The task is to find the biaxial strain in the (001) plane at which NiSi (Pmmn) has a Fermi velocity of 5.764 ×10⁵ m/s, to within 0.007 ×10⁵ m/s. Each run uses PBEsol in GPAW. All calculations start from structures that had been relaxed with PBE. Runs can only be done at -0.75, 0, +0.75 and +1.5 %. Nothing in between is available.

At +0.75 %, the first calculation yields 5.713 ×10⁵ m/s.

The first value lies below the target. Which way to move is not yet known, so a second run follows at +1.5 %, with 5.661 ×10⁵ m/s.

Joining the last two results by a straight line gives about +0.01 % for the target. At 0 %, the nearest setting, the result is 5.759 ×10⁵ m/s.

This lies within the tolerance, and the search ends.